Calculations with SevenNet-0 in SevenNet are used to find, among 12 crystals of three elements, one with a maximum zone-centre phonon frequency without LO shift of 121.74 cm⁻¹ within 20.00 cm⁻¹. Each calculation treats a single candidate. For all candidates the mean atomic mass is available in advance. It is listed below.

```
candidate         mean atomic mass (u)
ScAgO2 (R-3m)                    46.21
NdAuPb (P-3m1)                  182.80
InCuO (Cmme)                     64.79
Ca2BeF6 (Immm)                   22.57
YNbPt2 (Amm2)                   142.99
AlGa4P5 (Cm)                     46.07
Al2NiRh (P4/mmm)                 53.89
NbIr6Mo (P-6m2)                 167.77
La3AlO6 (R-3)                    53.97
Ga5SbP4 (I-4m2)                  59.43
NbVN2 (Pmm2)                     42.97
AlCo4Si (P-6m2)                  48.47
```

For crystals of three elements, previous calculations indicate that the maximum zone-centre phonon frequency without LO shift is mostly lower where the mean atomic mass is higher. The candidates are selected on this basis.

The first calculation, for NbVN2, yields a maximum zone-centre phonon frequency without LO shift of 530.26 cm⁻¹. This is too high, so a crystal with a higher mean atomic mass is taken next: NbIr6Mo, with a mean atomic mass of 167.77 u. It gives 151.23 cm⁻¹. A linear estimate from the last two results puts the target near a mean atomic mass of 177.48 u. The closest remaining candidate is NdAuPb, with 182.80 u, which yields 122.25 cm⁻¹. Since this crystal matches the target of 121.74 cm⁻¹, the search concludes with it.